For Ti2Pd (I4/mmm), the question was at which biaxial strain in the (001) plane its product of resistivity and mean free path would equal 10.950 ×10⁻¹⁶ Ω m², to within 0.020 ×10⁻¹⁶ Ω m². Runs with PBEsol in GPAW were made to answer it. Runs were possible at -1.5, -0.75, 0, +0.75 and +1.5 % and at no intermediate or further settings.

The first value obtained, at -0.75 %, was 11.063 ×10⁻¹⁶ Ω m². Too high a value had been obtained, and with only one run the direction was unclear. At +0.75 %, the second run gave 11.211 ×10⁻¹⁶ Ω m². A linear estimate from the last two runs put the target at about -1.90 %, so the next run was made at the nearest available setting, -1.5 %. It gave 10.937 ×10⁻¹⁶ Ω m². Since this fell within the tolerance, the search stopped after three runs.